Calculations with MACE-MPA-0+D3(BJ) in MACE are used to find the biaxial strain in the (100) plane at which the volume per atom of AlH3O3 (P2_1/c) comes to 6.920 Å³, allowing a deviation of 0.020 Å³. It should be understood that results can be obtained solely at -3, -2, -1 and 0 %.

The first run, at 0 %, gives 7.291 Å³. The value obtained so far is too high. Since stretching a crystal usually gives it more volume, the next run is made at -2 %, which gives 7.033 Å³. A linear estimate from the last two results places the target near -2.9 %. The run is therefore made at -3 %, the closest setting available, and yields 6.908 Å³. This result agrees with the target of 6.920 Å³ within the tolerance, and the search ends after three runs.